## Adjusting biaxial strain in the (001) plane to reach a chosen density of states near the Fermi level in Zn4Ni3Cu (I4/mmm)

The question addressed is which biaxial strain in the (001) plane gives Zn4Ni3Cu (I4/mmm) a density of states near the Fermi level of 0.423 states/eV per atom to within 0.005 states/eV per atom. The answer comes from a series of r2SCAN calculations in VASP 6.6.1. The available settings are -0.8, 0, +0.8 and +1.6 %, and runs at any other setting are not possible.

A first calculation at 0 % yields 0.352 states/eV per atom. This is too low, and a single run does not show which way the setting should move, so a second run follows at +0.8 %. It gives 0.384 states/eV per atom. Following a straight line through the previous two runs, the target should lie near +1.77 %. The nearest setting that can be used is +1.6 %, and it yields 0.426 states/eV per atom. The value is close enough to the target, and the workflow ends the search at this point.